This search goes through 8 crystals of space group P-4m2 that contain oxygen looking for a density of 5.4 g/cm³, within 0.1 g/cm³. We run revPBE in SIESTA on one candidate at a time. Here is the mean atomic mass of each candidate, which we already know:

```
candidate	mean atomic mass (u)
HfTaO4	71
HfSnO4	60
HfTiO4	48
ZnCuO2	40
LaNbO4	49
NbAlO4	31
ScNbO4	34
ZrHfO4	56
```

For crystals of space group P-4m2 that contain oxygen, past results suggest that a higher density usually comes with a higher mean atomic mass. We pick candidates with that in mind. The first candidate is NbAlO4, and it gives 5.0 g/cm³. Too low. Going to a higher mean atomic mass, we tried ScNbO4 (34 u) and got 5.0 g/cm³. The result is below the target, so the next pick has a higher mean atomic mass. That is ZnCuO2, with 40 u, and it gives 5.4 g/cm³. That matches the target of 5.4 g/cm³, so this crystal is our answer and the search is done.